The question was which of 16 crystals that contain sulfur has a band gap of 0.983 eV, within 0.070 eV. We calculated the band gap for one candidate at a time with LDA in FLEUR MaX-R8.1. The structures used here had been relaxed beforehand with PBEsol. We used the known mean atomic mass of the candidates, listed here.

```
candidate,structure,mean atomic mass (u)
In2Cu2SeS3,C2,66.5
HgS,rock salt,116.3
Be4TeS3,P-43m,32.5
HgPb3Te3S,P3m1,154.6
Zn6TeSe3S2,P3m1,68.4
Au2HgSnSe3S,Cm,122.8
Ag2HgSnSe3S,Cm,100.5
Ga2CdS4,spinel,54.3
Pb4Te3S,Pm-3m,155.5
Hg2TeS,P3m1,140.2
CdS2,Pa-3,58.8
SrCuBiS3,Cmcm,76.1
NaYS2,R-3m,44.0
K4SnS4,P-43m,44.8
Sc2ZnS4,spinel,40.5
MgZn2CdSe2S2,P3m1,61.2
```

For crystals that contain sulfur, earlier results indicated that the band gap is mostly smaller where the mean atomic mass is higher. The choice was guided by this.

A first calculation for Ag2HgSnSe3S gave 0.000 eV. Since the result was too low, we chose K4SnS4, with a lower mean atomic mass (44.8 u). Its result was 1.704 eV. Joining the last two results by a straight line gave a mean atomic mass of about 68.4 u. We took Zn6TeSe3S2, the nearest remaining candidate at 68.4 u, and got 0.191 eV. The last two results, on a straight line, pointed to a mean atomic mass of about 56.0 u. Among those left, Ga2CdS4 (54.3 u) was nearest. Its result was 1.253 eV. Following a straight line through the last two points, we aimed for a mean atomic mass of about 57.9 u. The nearest remaining crystal, CdS2 at 58.8 u, gave 1.003 eV. So this was the crystal in question, found after five runs.